**Finding a target minimum direct gap among crystals that contain selenium**

Target minimum direct gap: 0.24 eV, within 0.04 eV. Candidates: 8 crystals that contain selenium. Calculated one by one, PBEsol, GPAW. Before these runs, all structures were relaxed with r2SCAN. Mean atomic mass for all candidates, known beforehand:

| candidate | structure | mean atomic mass (u) |
|---|---|---|
| LiInSe2 | I4/mcm | 69.93 |
| WSe3 | P4/ncc | 105.19 |
| BaMgSe2O7 | Ama2 | 39.23 |
| Pb2SeS | P4/mmm | 131.36 |
| Zn2TeSe | P3m1 | 84.33 |
| Pb10SeS9 | C2/m | 121.98 |
| Be4SeS3 | P-43m | 26.40 |
| Cd2HgSeS2 | Imm2 | 94.75 |

Among crystals that contain selenium, earlier results link a higher mean atomic mass to a smaller minimum direct gap in most cases. The choice follows this.

WSe3 first. Result: 0.68 eV.

Too high. Next comes Pb10SeS9, whose mean atomic mass is higher at 121.98 u. Its result is 0.36 eV.

From the last two results, a straight line points to a mean atomic mass of about 128.28 u. Ran Pb2SeS (131.36 u): 0.27 eV.

This is the crystal we were looking for. The search ends.